## Selection of a crystal by minimum direct gap from crystals of space group Cm

Target: a minimum direct gap of 1.099 eV, within 0.050 eV, among 12 crystals of space group Cm. Each candidate is calculated in turn with HSE06 in the unnamed plane-wave code.

Known values of the mean atomic mass for the candidates:

```
candidate	mean atomic mass (u)
CaMg3Se4	54
ZnCu2SnSe3S	73
Al5Ga3Sb4As4	71
CdCu2SnSe3S	78
CaCu2SnSe3S	69
ZnAlCuSe3	65
Ga2In2Te5S	104
ZnAg2SnSe3S	84
ZnInCuSe3	80
MgInAgSe3	81
ZnAu2SnSe3S	106
MgHgS2	72
```

For crystals of space group Cm, earlier results show that a higher mean atomic mass mostly goes with a smaller minimum direct gap, and the choice of candidates follows this. We start with MgHgS2, which gives 2.043 eV. The value is above the target. A candidate with a higher mean atomic mass, ZnAg2SnSe3S at 84 u, gives 0.812 eV. By a straight line through the two latest results, the target lies near a mean atomic mass of 81 u. MgInAgSe3, at 81 u, is nearest and gives 1.226 eV. Search outcome: none found. The rule guiding the search, together with the values obtained so far, points to a mean atomic mass from 81 u to 84 u. None of the remaining candidates lies in this interval. The nearest value, 1.226 eV, was obtained for MgInAgSe3.